At which thickness of a film with (100) faces does the surface energy of SnPb (Pmma) reach 0.369 J/m², within 0.008 J/m²? Calculations with PBEsol in Quantum ESPRESSO answer this. Results can be obtained at 4.7, 7.1, 9.5 and 11.8 Å only.

At 7.1 Å, the first calculation gives 0.425 J/m².

The value is above the target. With one point the direction is unknown. A second run at 4.7 Å gives 0.369 J/m².

The result is close enough to the target. No further runs are needed.